We seek, among 12 crystals of three elements, a crystal whose elastic constant C13 is 40 GPa, to within 3 GPa. Candidates are calculated one after another with LDA in CP2K 2026.2. The following table gives the volume per atom of the candidates. The values come from earlier calculations.

```
candidate        volume per atom (Å³)
GeBi2Se4 (R3m)                  26.23
In2PBr (R3m)                    30.46
InAlN2 (P3m1)                   12.66
Si3Ge2Sn (P3m1)                 22.34
AlCuAg (P3m1)                   14.18
AlNiCu (P3m1)                   11.61
SiGe2Pb (P-4m2)                 24.49
CdSiAs2 (I-42d)                 23.22
ZrTiS4 (P-3m1)                  19.09
Ge2Se3S (P3m1)                  20.89
Ca2BiCl (P3m1)                  32.80
GaInN2 (P3m1)                   13.21
```

Among crystals of three elements, a larger volume per atom has in earlier results mostly gone together with a lower elastic constant C13. The search draws on this tendency.

We begin with InAlN2, which gives 99 GPa.

The next candidate, CdSiAs2, has a larger volume per atom of 23.22 Å³, since the last result was too high. It gives 57 GPa.

A linear estimate gives a volume per atom of about 27.49 Å³ for the target. Of the candidates left, GeBi2Se4 lies closest, at 26.23 Å³. It gives 23 GPa.

The straight line through the previous two results points to a volume per atom of about 24.73 Å³. The nearest candidate left is SiGe2Pb, whose volume per atom is 24.49 Å³. The result is 42 GPa.

With this result the target is met within the tolerance. This crystal is the answer, and the search took four runs.